I have 10 crystals of space group R3m to choose from, and I want one with a minimum direct gap of 0.6 eV within 0.1 eV. I compute the minimum direct gap for one candidate at a time, with SCAN in VASP 6.6.1. Before these calculations, the structures had been relaxed with r2SCAN.

The candidates are listed below with their known values of mean atomic mass.

```
candidate	mean atomic mass (u)
Sc4Al3N7	25.63
HfTeS	112.72
AlGaIn2N4	47.80
AlGaIn2As4	78.25
Al4CdAs4Te	64.76
AlGaIn2P4	56.28
AlIn4As2P3	72.90
AlCdSbS	73.30
Al4CdAs4Se	59.90
GaAlSb2	85.06
```

To choose the next candidate, I relied on earlier results for crystals of space group R3m: in these, a higher mean atomic mass mostly comes with a smaller minimum direct gap.

Starting with AlGaIn2P4, I get 1.2 eV for the minimum direct gap. The value is above the target. I therefore chose GaAlSb2, with its higher mean atomic mass of 85.06 u, and got 0.3 eV. From a linear estimate over the last two runs, the mean atomic mass should be about 75.47 u. The closest remaining candidate is AlCdSbS at 73.30 u, which gives 0.5 eV. This is the crystal I was looking for, so the search ends after three runs.